# Which pressure gives H4SeC7 (Pbca) the wanted minimum direct gap

For H4SeC7 (Pbca), the pressure is changed until the minimum direct gap comes to 2.237 eV, within 0.020 eV. Method: r2SCAN+D3(BJ). Program: the unnamed code. Runs are available only at 0, 1, 2 and 4 GPa.

The first run is at 0 GPa. It gives 2.713 eV.

The first run sat at an extreme setting and came out too high. That leaves settings on one side only. 2 GPa is next. It gives 2.422 eV.

A linear estimate from the last two runs puts the target at about 3.3 GPa. The next run is at 4 GPa, the nearest setting. Result: 2.235 eV.

This meets the target of 2.237 eV. No further runs.